Calculations with PBEsol in SIESTA are used to identify the share of N replaced by P that brings the mean nearest-neighbour distance of AlBN2 (Pmc2_1) to 2.0937 Å, within 0.0200 Å. Only the settings 0, 25, 50, 75 and 100 % are accessible to calculation.

The search begins at 25 %, where the result is 1.7389 Å. The value falls short of the target, but one run gives no indication of the direction to take. A second run at 50 % gives 1.7816 Å. The last run approached the target but did not reach it. Continuing in the same direction, a calculation at 100 % returns 2.0901 Å. With this result the target of 2.0937 Å is met within the tolerance, and the search is complete.